## A screen of crystals of space group R-3m for a given c-axis lattice thermal conductivity at 300 K

This record asks which of 10 crystals of space group R-3m has a c-axis lattice thermal conductivity at 300 K of 3.1 W/(m K), to within 0.3 W/(m K). The c-axis lattice thermal conductivity at 300 K is calculated for one candidate at a time with PET-OMAD-S in UPET 0.3.1. The candidates and their transverse speeds of sound, as obtained in earlier calculations, are as follows:

| candidate | transverse speed of sound (km/s) |
|---|---|
| YScAl2N4 | 5.1 |
| RbLuS2 | 2.1 |
| YTlTe2 | 1.7 |
| YTlS2 | 2.2 |
| LiCoO2 | 4.2 |
| NaInSe2 | 2.1 |
| RbScS2 | 3.0 |
| Mg3ZnSn2O8 | 3.9 |
| YSc2InN4 | 4.4 |
| RbLaSe2 | 1.9 |

Earlier results for crystals of space group R-3m show that those with a higher transverse speed of sound mostly have a higher c-axis lattice thermal conductivity at 300 K, and this guided the choice of candidates.

The search begins with YTlTe2, whose c-axis lattice thermal conductivity at 300 K comes out at 1.1 W/(m K).

As the result falls short of the target, the next candidate has a higher transverse speed of sound. YTlS2 (2.2 km/s) yields 1.1 W/(m K).

To bring the value up, a candidate with a higher transverse speed of sound is needed. RbScS2, whose transverse speed of sound is 3.0 km/s, gives 3.3 W/(m K).

As this is close enough to the target of 3.1 W/(m K), no further crystals were examined.